Which share of Pb replaced by Sn gives PbSe (rock salt) a volume per atom of 27.91 Å³, within 0.10 Å³? This is determined with PBEsol in VASP. No settings other than 0, 25, 50, 75 and 100 % are available for runs.

At 50 % the result is 27.40 Å³. Too low. With one run the direction is unknown, so a second run is made at 75 %: 26.79 Å³. By a straight line through the last two runs, the target lies near 29 %. At 25 %, the nearest available setting, the result is 27.94 Å³. The result is within the tolerance, and the search stops.